Goal: among 12 crystals that contain selenium, find one whose band gap is 3.54 eV within 0.10 eV. Method: vdW-DF-cx calculations in SIESTA, one candidate after another. All structures had first been relaxed with r2SCAN. The properties were then calculated with another method. We already know the mean atomic mass of each candidate. These values are listed here.

```
candidate            mean atomic mass (u)
Mg2Cd2HgTe3Se2 (C2)                 101.5
Na2SeO4 (Fddd)                       27.0
Ni4WMo3Se16 (C2)                     82.1
Zn3Cd2SeS4 (I-4m2)                   62.8
Mg2Cd2HgSe5 (C2)                     86.9
Mg2Cd2HgTeSe4 (C2)                   91.8
Sc2PbB2Se7 (R32)                     72.6
Mg2Cd2HgTe2Se3 (P1)                  96.6
Cd7Te3Se3S (Cm)                     102.8
Mg2Zn3SeS4 (I-4m2)                   45.2
Ti3Se4 (C2/m)                        65.6
NaLuSeS (I4_1md)                     77.2
```

Earlier results for crystals that contain selenium show that those with a higher mean atomic mass mostly have a smaller band gap. This rule guides the choice of the next candidate.

First, Mg2Zn3SeS4 is calculated. The result is a band gap of 2.53 eV.

Too low. Following the rule of thumb, we pick Na2SeO4, with a lower mean atomic mass of 27.0 u. The result is 3.56 eV.

This result is within the tolerance, so this is the crystal being sought.